Tuning the minimum direct gap of HfO2 (P2_1/c) through the biaxial strain in the (001) plane

The aim is to find the biaxial strain in the (001) plane at which the minimum direct gap of HfO2 (P2_1/c) reaches 4.572 eV within 0.008 eV. Each run uses r2SCAN in GPAW 26.7.0. Only the settings -1.2, 0, +1.2 and +2.4 % are available for calculation.

The search starts at −1.2 %, which gives 4.725 eV. A value that is too high at the end of the range leaves only one direction open. This was the case for the first run. The next run used 0 %. The calculation gave 4.674 eV.

A linear estimate from the last two runs places the target near +2.4 %. The run at +2.4 %, the nearest available setting, gives 4.574 eV. This is within the tolerance. The search is complete.

The following table gives every run described above, in the order of execution.

```
strain (%)  minimum direct gap (eV)
−1.2                          4.725
0                             4.674
2.4                           4.574
```